Which of the 13 crystals with the wurtzite structure has a maximum zone-centre phonon frequency without LO shift of 384.52 cm⁻¹? A result within 30.00 cm⁻¹ is accepted, and the maximum zone-centre phonon frequency without LO shift is obtained for each candidate separately from r2SCAN calculations in VASP 6.6.1. Earlier calculations give the mean nearest-neighbour distance of the candidates, which is tabulated below.

```
candidate,mean nearest-neighbour distance (Å)
MgO,1.968
MnO,2.064
BP,1.957
InSb,2.836
InAs,2.643
AlSb,2.675
BeO,1.645
InP,2.554
InN,2.164
GaP,2.357
SiC,1.883
HgSe,2.681
InBi,2.923
```

Earlier results for crystals with the wurtzite structure show that those with a larger mean nearest-neighbour distance mostly have a lower maximum zone-centre phonon frequency without LO shift. This is used to guide the choice of the next candidate. For MnO, taken first, the maximum zone-centre phonon frequency without LO shift comes out as 446.61 cm⁻¹. The value lies above the target. A candidate with a larger mean nearest-neighbour distance is therefore needed, and InN, with 2.164 Å, is calculated, giving 571.35 cm⁻¹. Against expectation, InN has taken the search further from the target. Thus the mean nearest-neighbour distance alone does not decide the outcome, and further candidates must be tried. As the result is too high, GaP is taken next, its mean nearest-neighbour distance of 2.357 Å being larger. The calculation gives 375.36 cm⁻¹. This result is within the tolerance of the target, so the search among the crystals is complete.